At what pressure does the change in volume per atom of CsCl (rock salt) reach -13.924 %, to within 0.500 %? We answer this with calculations using PBE+D3(BJ) in Quantum ESPRESSO. The choice is restricted to 1, 2, 3 and 4 GPa, since these are the only settings at which a run can be made.

We begin at 2 GPa and obtain -10.220 %. This is too high, and a single run does not tell us which way to go. A second run at 1 GPa gives -5.901 %. Drawing a straight line through the last two results, we expect the target at roughly 2.9 GPa. We run at 3 GPa, the closest available setting, and obtain -13.624 %. That is close enough to the target of -13.924 %, so we stop.

Here are all the runs from this section, arranged in the order in which they were performed.

| pressure (GPa) | change in volume (%) |
|---|---|
| 2 | -10.220 |
| 1 | -5.901 |
| 3 | -13.624 |